Finding the biaxial strain in the (0001) plane at which CaMg14Nb (P-6m2) reaches a target density

At which biaxial strain in the (0001) plane does the density of CaMg14Nb (P-6m2) reach 2.10 g/cm³, within 0.01 g/cm³? Calculations with PET-OMat-S in UPET answer this. Runs can only be done at -1.6, -0.8, 0, +0.8 and +1.6 %. Nothing in between is available.

We start at +1.6 % and obtain 2.07 g/cm³. The value so far is too low. Since stretching a crystal usually lowers its density, the next run moves to +0.8 %, which gives 2.10 g/cm³. This lies within the tolerance, and the search ends.